Which of 15 films with (100) faces has an electron affinity of 2.530 eV, to within 0.090 eV? The electron affinity is obtained candidate by candidate from PBEsol calculations in VASP. The band gap of every candidate is known from earlier calculations and is given in the following table.

| candidate | crystal structure | film | band gap (eV) |
|---|---|---|---|
| KCuS2(100) | Cmcm | 8.1 Å | 0.3 |
| SrCaTi2O6(100) | I-42m | 8.1 Å | 2.5 |
| BaSrHfTiO6(100) | I-4 | 5.7 Å | 3.6 |
| B3P2N(100) | Imm2 | 6.0 Å | 0.8 |
| ZnCd2Te3(100) | I-4m2 | 4.5 Å | 2.0 |
| BaPbO3(100) | I4/mcm | 12.0 Å | 0.2 |
| BSbO4(100) | I-4 | 7.2 Å | 2.6 |
| Zn2GeSnAs4(100) | I-4 | 11.5 Å | 0.5 |
| MgZnO2(100) | Pmn2_1 | 6.5 Å | 2.2 |
| HfMoO5(100) | Pmn2_1 | 5.7 Å | 2.3 |
| Al2GaSb3(100) | Imm2 | 8.7 Å | 0.6 |
| SnPb3Te2Se2(100) | C2/m | 21.6 Å | 0.2 |
| LiGaO2(100) | Pna2_1 | 5.4 Å | 3.4 |
| Ga5As2P3(100) | C2 | 4.4 Å | 0.2 |
| IrSbTe(100) | Pca2_1 | 6.4 Å | 0.4 |

Among films with (100) faces, a larger band gap has in earlier results mostly gone together with a smaller electron affinity, and the selection follows this relation.

For the first candidate, BaPbO3(100), the calculation gives 5.809 eV. A result above the target calls for a crystal with a larger band gap. The next candidate, BaSrHfTiO6(100) (3.6 eV), gives 1.328 eV. A straight line through the last two results places the target at a band gap of about 2.7 eV. Of the remaining candidates, BSbO4(100) comes closest (2.6 eV) and gives 3.944 eV. Following a straight line through the two most recent results leads to a band gap near 3.1 eV. The next candidate is therefore LiGaO2(100), at 3.4 eV, giving 2.582 eV. This crystal thus meets the target of 2.530 eV within the tolerance and ends the search after four runs.